This section looks for the biaxial strain in the (0001) plane at which the volume per atom of InAlN2 (P3m1) comes to 13.17 Å³ (to within 0.03 Å³). The calculations use CHGNet 0.3.0+D3(BJ) in the chgnet package. Runs are possible at -0.8, 0, +0.8 and +1.6 % and at no other settings.

At 0 %, the starting point, the result is 13.00 Å³. The current value is too low. It is known that stretching a crystal usually gives it more volume, so the appropriate next step is +0.8 %, for which the value is 13.11 Å³.

A linear estimate from the last two runs puts the target at roughly +1.24 %. We therefore run at +1.6 %, the closest available setting, and obtain 13.25 Å³. The target of 13.17 Å³ lies between the results for +0.8 % and +1.6 %, which are neighbouring settings, yet neither result falls within the tolerance. The closer of the two is +0.8 %, with 13.11 Å³. A straight line between the two results reaches the target at about +1.14 %.